Selecting from films that contain aluminium by ionisation energy

Which of 15 films that contain aluminium reaches an ionisation energy of 6.62 eV, within 0.10 eV? We answer this with r2SCAN in the unnamed code, calculating one candidate at a time. Before these calculations, we relax all crystal structures with PBEsol. The table below shows the band gap of each candidate, as found in earlier calculations.

| candidate | crystal structure | film | band gap (eV) |
|---|---|---|---|
| AlBiO3(11-20) | R3c | 5.4 Å | 2.8 |
| Al3SbAsP(010) | Cm | 8.2 Å | 1.3 |
| AlAuTe2(11-20) | P3m1 | 8.8 Å | 1.4 |
| Al3Ga2SbAs4(11-20) | R3m | 4.1 Å | 1.9 |
| AlGa4InAs2P4(010) | Cm | 11.9 Å | 1.1 |
| Al2InAsP2(11-20) | P3m1 | 4.0 Å | 2.3 |
| AlGa2InO6(100) | – | 13 Å, Al at the surface | 2.6 |
| NbAlO4(010) | Pnc2 | 11.5 Å | 3.4 |
| ScAl2InN4(11-20) | P3m1 | 8.3 Å | 1.8 |
| ScZnAlO4(11-20) | R3m | 4.8 Å | 3.4 |
| AlGaInAs3(110) | C222_1 | 5.5 Å | 0.2 |
| AlIn2Cu3O6(010) | C2/m | 4.7 Å | 0.4 |
| AlIn4Sb2P3(11-20) | R3m | 6.4 Å | 0.6 |
| AlGa2BAs4(11-20) | P3m1 | 5.8 Å | 0.4 |
| YAlO3(11-20) | R-3c | 5.3 Å | 4.7 |

Among films that contain aluminium, a larger band gap mostly goes with a higher ionisation energy, according to earlier results. The search uses this to pick candidates.

First, we calculate AlIn4Sb2P3(11-20) and obtain 5.22 eV. To raise the value, the next candidate is AlBiO3(11-20), with a larger band gap of 2.8 eV. It gives 4.71 eV. Contrary to the rule of thumb, AlBiO3(11-20) moves the result away from the target, so the band gap does not tell the whole story. To raise the value, the next candidate is YAlO3(11-20), with a larger band gap of 4.7 eV. It gives 6.62 eV. The result falls within the tolerance of the target, so this crystal is the one sought, found after three runs.